Picking out one of the crystals that contain aluminium by its band gap

The question is which of 12 crystals that contain aluminium reaches a band gap of 2.699 eV, give or take 0.200 eV. Each candidate gets its own G0W0@PBEsol calculation in VASP. For the structures, we started from ones relaxed with PBE. What we do know up front is the mean atomic mass of every candidate:

| candidate | structure | mean atomic mass (u) |
|---|---|---|
| InAlN2 | P-4m2 | 42 |
| AlGa2As2P | Imm2 | 58 |
| Al3As2P | I-4m2 | 44 |
| Al2AsP | P-4m2 | 40 |
| Sc3AlN4 | P-6m2 | 27 |
| GaAlN2 | Cm | 31 |
| ScAlN2 | P-6m2 | 25 |
| NbAlO4 | Cmmm | 31 |
| AlGa3O6 | R3 | 33 |
| AlB5N6 | R3 | 14 |
| Al2O3 | Pnnm | 20 |
| AlB2N3 | Imm2 | 15 |

In crystals that contain aluminium, the trend from earlier results is that the band gap is mostly smaller where the mean atomic mass is higher. We'll let that guide the choice. Our first calculation is for AlB2N3, and it gives 4.509 eV. The value being too high, the search turns to Sc3AlN4, which has a higher mean atomic mass (27 u). Its calculated value is 2.263 eV. The linear estimate from the last two results says mean atomic mass should be about 25 u. We take ScAlN2, with 25 u, the closest left, and get 2.716 eV. This crystal fits, and the search ends after three runs.